## Steering the density of Pt6Si5 (P2_1/m) with the strain along [010] under uniaxial stress

At what strain along [010] under uniaxial stress does the density of Pt6Si5 (P2_1/m) reach 12.89 g/cm³, within 0.01 g/cm³? Calculations with PET-MAD-S 1.6 in UPET 0.3.1 answer the question. Runs were possible at a fixed set of values, namely -3, -2, -1 and 0 %.

A first run at 0 % returns 12.84 g/cm³. The value stands too low at this point. Because stretching a crystal usually lowers its density, the right move is clear. The search goes to -2 %. There it finds 12.92 g/cm³.

The last two runs define a straight line. It hits the target at roughly -1.3 %. At -1 %, the nearest setting, the value is 12.88 g/cm³. This result is close enough to the target of 12.89 g/cm³. The search is over after three runs.